Target lattice parameter c for WSi2 (I4/mmm): search over share of Si replaced by Ge

The question for WSi2 (I4/mmm) is which share of Si replaced by Ge gives a lattice parameter c of 8.0495 Å within 0.0200 Å. Runs with PET-OMAD-S in UPET settle it. Calculations can be done at 0, 12.5, 62.5, 87.5 and 100 % only, which sets the resolution of the answer.

We start at 100 % and obtain 8.1878 Å. Run one was made at the edge of the available settings. Its value was too high, which leaves settings on one side only. Setting 62.5 % comes next and gives 8.0466 Å. With this, the target is met and the search is complete. By interpolation, the setting for exactly 8.0495 Å lies near 63.3 %.